Finding a crystal with a given effective electron mass among crystals that contain gallium

Goal: an effective electron mass of 0.098 mₑ (tolerance 0.008 mₑ) among 11 crystals that contain gallium. Method: rev-vdW-DF2 in VASP, one candidate per run.

For each candidate, the band gap from earlier calculations is as follows.

| candidate | structure | band gap (eV) |
|---|---|---|
| GaSe | P6_3mc | 0.7 |
| GaInS2 | P6_3mc | 0.9 |
| GaAlN2 | R3m | 2.6 |
| AlGa2BN4 | P-42m | 2.9 |
| Ga2SeS | P-6m2 | 1.0 |
| GaIn3S4 | Cm | 0.7 |
| AlGa2N3 | Cmcm | 1.8 |
| GaIn3Se3S | Cm | 0.3 |
| Ga3InSe4 | P3m1 | 0.4 |
| GaInS2 | R3m | 0.8 |
| GaB3N4 | Imm2 | 1.5 |

I guide the choice by a trend seen in earlier results for crystals that contain gallium: those with a larger band gap mostly have a larger effective electron mass.

1. I began with GaIn3Se3S, whose effective electron mass I calculated as 0.087 mₑ.
2. To bring the value up, I picked Ga3InSe4, with a larger band gap (0.4 eV), and got 0.079 mₑ.
3. Contrary to the rule of thumb, Ga3InSe4 lies further from the target. The band gap is evidently not all that counts, and I went on with further candidates. Since the value falls short of the target, I took GaSe, whose band gap is larger at 0.7 eV. The result was 0.097 mₑ.

That matches the target of 0.098 mₑ within the tolerance, so this is the crystal I was after.